Among 11 crystals that contain rubidium, we seek one with a minimum direct gap of 1.7 eV, allowing a deviation of 0.2 eV. Each candidate is calculated separately with HSEsol, using VASP. The calculations start from crystal structures that had previously been relaxed with PBE.

Before any calculation of the target property, the mean atomic mass of every candidate was already available, as listed below.

```
candidate   structure  mean atomic mass (u)
Rb2BrCl          P4mm                    72
Rb3CuO2          R-3c                    59
RbKLa2Te4        C2/m                   114
RbI         CsCl type                   106
RbCl        rock salt                    60
CsRbAu2       Heusler                   153
RbKAu2        Heusler                   130
RbBa4Sb3O      I4/mcm                   113
Rb2SnI3Br3       Fmm2                   101
Rb2TiF6         P-3m1                    37
Rb2TiCl6        Fm-3m                    48
```

The choice of candidates followed a trend seen in earlier results for crystals that contain rubidium, where a higher mean atomic mass mostly comes with a smaller minimum direct gap. The first candidate is Rb2TiCl6, which gives 3.5 eV. Since the value lies above the target, the search moves to a higher mean atomic mass and takes Rb2BrCl (72 u), which yields 5.2 eV. The result for Rb2BrCl moved away from the target, against the rule of thumb, which shows that the mean atomic mass is not all that matters. The search continues from here. Since the value lies above the target, the search moves to a higher mean atomic mass and takes RbKAu2 (130 u), which yields 1.8 eV. This crystal is the one that was looked for, and the search stopped here.